## Searching over the share of C replaced by Ge for a wanted mean nearest-neighbour distance in SiC (zinc blende)

At which share of C replaced by Ge does the mean nearest-neighbour distance of SiC (zinc blende) reach 1.897 Å, within 0.030 Å? Calculations with AM05 in VASP should answer this. Only a fixed set of settings can be run here: 0, 25, 50, 75 and 100 %.

The first run, at 50 %, gives 2.061 Å. The value is above the target. To see which way the setting acts, we try 25 % and get 1.992 Å. That was the right way, though not far enough. A run further on, at 0 %, gives 1.886 Å. This meets the target, and we stop. By interpolation between the runs, the exact target of 1.897 Å would lie at about 2.6 %.